### Finding the biaxial strain in the (100) plane that gives HfTi3O8 (Cm) the wanted density

I wanted to find the biaxial strain in the (100) plane at which HfTi3O8 (Cm) had a density of 5.184 g/cm³, to within 0.006 g/cm³, and ran PET-OMat-S+D3(BJ) calculations in UPET 0.3.1 to find it. The set of settings open to calculation was -2, -1, 0, +1 and +2 %, and nothing else.

Starting at +2 %, I got 5.061 g/cm³. With the result too low, I used the fact that stretching a crystal usually lowers its density to pick the side of the next step. 0 % gave 5.132 g/cm³. The last two runs, joined by a straight line, pointed to about -1.5 %. The closest setting I could use was -1 %, and it gave 5.159 g/cm³. From a linear estimate based on the last two runs, the target lay at about -1.9 %. I used -2 %, the nearest setting available, and got 5.182 g/cm³. With that run inside the tolerance, the search was complete after four runs.